Which of 11 crystals that contain hafnium has a band gap of 1.208 eV, within 0.090 eV? The band gap is calculated with GFN1-xTB in tblite, one candidate at a time. For each candidate, the mean nearest-neighbour distance is available from earlier calculations, as listed here.

```
candidate,mean nearest-neighbour distance (Å)
HfSi5N8 (F-43m),1.8908
Zr3HfS8 (P-4m2),2.5346
HfSi4C5 (Cm),1.9438
Zr2HfWS8 (C2/m),2.4823
HfSi4GeN8 (I-4),1.7803
ZrHfSi4N8 (Pm),1.7881
HfTi3Se8 (Cm),2.4458
Zr3HfSe4S4 (C2),2.5339
HfW3S8 (P-6m2),2.4462
HfSi4PbN8 (R3m),1.9103
HfW3Se8 (P1),2.5392
```

Earlier calculations on crystals that contain hafnium show that the band gap mostly decreases as the mean nearest-neighbour distance increases. This rule, which we apply only to crystals that contain hafnium, guides the choice. We start with HfSi4PbN8. The calculation gives 1.556 eV. Since the value is too high, we look for a larger mean nearest-neighbour distance. HfSi4C5, at 1.9438 Å, gives 1.326 eV. We are above the target, so we move to HfTi3Se8, with a larger mean nearest-neighbour distance of 2.4458 Å. Its result is 0.219 eV. Let us take stock. The rule behind the search, applied to the results we have, says the wanted crystal should have a mean nearest-neighbour distance from 1.9438 Å to 2.4458 Å. Checking the untried candidates shows that none has a value there. The search therefore finishes without a match, and the closest result is still HfSi4C5's, at 1.326 eV.